The question is at which strain along [001] under uniaxial stress the band gap of SrSnO3 (cubic perovskite) reaches 0.80 eV, within 0.02 eV. I approached it with PBE calculations in VASP. Runs are possible at -2, -1, 0, +1 and +2 % and at no other settings.

At -2 %, the calculation gives 1.10 eV. An extreme setting was used first, and the value it produced is too high. The remaining options are all on one side, so the next run is at -1 %, with the result 1.02 eV. Drawing a straight line through the two most recent points puts the target near +1.7 %, so the next run is at +2 %, the closest setting available, and it yields 0.80 eV. The result is within the tolerance, which ends the search after three runs.